The density of ZnS (zinc blende) is to be brought to 4.33 g/cm³, with a tolerance of 0.01 g/cm³, by varying the biaxial strain in the (001) plane. All values are obtained from PBEsol calculations in Quantum ESPRESSO 7.5. It is assumed that runs are possible at -3, -2, -1 and 0 % and at no other settings.

The search is begun at -1 %, where 4.26 g/cm³ is found. It is known that stretching a crystal usually lowers its density. With the current value too low, the setting is therefore moved to -3 %, and 4.33 g/cm³ is obtained. The result agrees with the target within the tolerance, so the search is stopped after two runs.